This search concerns BaMg2Bi2 (P-3m1). We want the biaxial strain in the (0001) plane at which its strain normal to the plane is 0.907 %, within 0.200 %. All runs use PBE in VASP 6.6.1. Pick the setting from this list: -3, -1.5, +1.5 and +3 %. Other values cannot be run.

At +1.5 %, the first run gives −0.950 %.

So far the result is too low. We use a known fact here: a crystal that is stretched in a plane usually gets thinner across it. This points to −3 %, which gives 1.921 %.

A straight line through the last two runs reaches the target at about −1.4 %. The nearest available setting is −1.5 %. It gives 0.959 %.

This lies within the tolerance. The search took three runs.